On the strain along [001] under uniaxial stress required for a prescribed mean nearest-neighbour distance of Sc3InN4 (P4/mmm)

The aim is to identify the strain along [001] under uniaxial stress for which Sc3InN4 (P4/mmm) exhibits a mean nearest-neighbour distance of 2.2307 Å within 0.0006 Å. The calculations employ PBEsol as implemented in VASP. The set of settings at which runs were possible comprises 0, +0.5, +1 and +1.5 % and no others.

The search starts at 0 % and returns 2.2251 Å. The current value is too low. As stretching a crystal usually moves its atoms apart, the appropriate next setting is +0.5 %, for which the calculation returned 2.2310 Å. This value lies within the tolerance, and the search therefore ends after two runs.